TiNb3N4 (P-6m2): adjusting biaxial strain in the (0001) plane to reach a set density

To find the biaxial strain in the (0001) plane at which the density of TiNb3N4 (P-6m2) comes to 7.62 g/cm³ within 0.03 g/cm³, we ran PBE calculations in VASP 6.6.1. Runs were only possible at -3, -2, -1 and 0 %.

The first run, at 0 %, gave 7.45 g/cm³. Because stretching a crystal usually lowers its density and the last result was too low, the next setting followed directly: -1 %. Its run gave 7.57 g/cm³. The change was in the right direction and not large enough, so the next run went further, to -2 %, giving 7.70 g/cm³. The search ended without a match. The target of 7.62 g/cm³ lay between the results for -2 % and -1 %, which are adjacent settings, yet both missed the tolerance. -1 % came closest at 7.57 g/cm³. Linear interpolation put the target at about -1.4 %.